### Screening crystals that contain chlorine for a target band gap

We want to find, among 13 crystals that contain chlorine, one whose band gap is 1.7 eV to within 0.3 eV. Each candidate is calculated in turn with G0W0@PBE in ABINIT. Before these calculations, all structures were relaxed with PBE+D3(BJ). The mean atomic mass is already known for every candidate and is listed below.

| candidate | mean atomic mass (u) |
|---|---|
| MgCl2 (P-4m2) | 32 |
| MgCl2 (Cmcm) | 32 |
| Ti2BrN2Cl (Pmm2) | 40 |
| AlAuCl4 (C2/m) | 61 |
| TiZnCl2O2 (Pmm2) | 36 |
| MgHgCl4 (P-4m2) | 61 |
| NaInCl4 (P3m1) | 47 |
| MgCl2 (CdI2 type) | 32 |
| MgZnCl4 (P2/m) | 39 |
| MgCl2 (fluorite) | 32 |
| HgICl (P-4m2) | 121 |
| Ca2H2BrCl (P4mm) | 33 |
| CdCl2 (P4_2/nmc) | 61 |

Among crystals that contain chlorine, a higher mean atomic mass has mostly gone together with a smaller band gap in earlier results. We use this to choose the next candidate.

The first candidate is CdCl2, and its band gap comes out as 4.7 eV. That is too high, so a crystal with a higher mean atomic mass is next: HgICl, whose mean atomic mass is 121 u. It gives 1.5 eV. Since the result agrees with the target value, 1.7 eV, within the tolerance, this is the crystal we wanted.